This entry records a search for the biaxial strain in the (10-10) plane at which SiPbF6 (R-3) attains a volume per atom of 13.38 Å³ to within 0.01 Å³, using PBEsol in SIESTA. For this question the available runs cover -1, -0.5, 0 and +0.5 % only.

The first run, at 0 %, gives 13.30 Å³.
Given that stretching a crystal usually gives it more volume, a result that is too low calls for a move toward +0.5 %. The run there gives 13.38 Å³.
This result lies within the tolerance, and the search ends.